Tuning the net spin moment per atom of Fe2Ni (I4/mmm) through the thickness of a film with (001) faces

For Fe2Ni (I4/mmm), the thickness of a film with (001) faces is varied until the net spin moment per atom reaches 2.026 μB within 0.007 μB. Each run is a PBE calculation in Quantum ESPRESSO 7.5. At present, the runs are limited to 5.6, 11.1, 16.7 and 22.2 Å.

Starting at 16.7 Å gives a value of 1.997 μB.
At this point the value is too low. To find out which way to go, a run at 22.2 Å is added, and it gives 1.975 μB.
The last step went the wrong way, so the next run is on the other side, at 11.1 Å. It gives 2.025 μB.
That result is close enough to 2.026 μB, and the search stops after three runs.